The target is a minimum direct gap of 1.1 eV, within 0.1 eV, among 14 crystals that contain lithium. We evaluate the candidates singly with PBE in VASP.

Each candidate already has a calculated formation energy, shown in the table.

| candidate | formation energy (eV/atom) |
|---|---|
| Li2NbVO6 (R3) | −2.45 |
| Li2BiPF12 (P-1) | −2.44 |
| NaLiNbPS6 (R3) | −0.64 |
| LiPbI3 (cubic perovskite) | −0.66 |
| RbLiTa2O6 (Pmm2) | −2.62 |
| LiAgF2 (P3m1) | −1.93 |
| LiNbO3 (Pnma) | −2.53 |
| LiAgCl2 (Pmn2_1) | −1.17 |
| CsLiNb2O6 (R3m) | −2.41 |
| RbLiTa2O6 (R3m) | −2.60 |
| LiInS2 (R3m) | −0.86 |
| NaLi2TiCuSe4 (P-42m) | −1.05 |
| CsLiS2 (P3m1) | −0.72 |
| Li2HfO3 (C2/c) | −2.84 |

The search draws on earlier results for crystals that contain lithium, in which the minimum direct gap is mostly smaller where the formation energy is higher.

Our first calculation, on Li2NbVO6, returns 2.7 eV.

Too high. The next candidate, NaLi2TiCuSe4, has a higher formation energy (−1.05 eV/atom) and yields 1.9 eV.

Since the value lies above the target, we choose a higher formation energy and calculate NaLiNbPS6 (−0.64 eV/atom), which gives 1.1 eV.

With this result the search finds its crystal and stops after three runs.